**Finding the pressure that gives CsPbBr3 (cubic perovskite) a chosen shortest interatomic distance**

For CsPbBr3 (cubic perovskite), the task is to locate the pressure that gives a shortest interatomic distance of 2.873 Å, with a tolerance of 0.004 Å. The runs are done with LDA in the unnamed code. The calculations can only be run at the following settings: -2, -1, 0, 0.3, 0.7, 1.5, 3, 5, 7.5 and 10 GPa.

The first run, at 0 GPa, gives 2.885 Å. Our current result is too high. We know from physics that pressure usually brings the atoms closer together. This points to 3 GPa as the next setting, and the calculation gives 2.796 Å. From a straight line through the two latest points, the target should lie near 0.40 GPa. The closest setting available, 0.3 GPa, yields 2.874 Å. This is within the tolerance of the target, so the search ends here.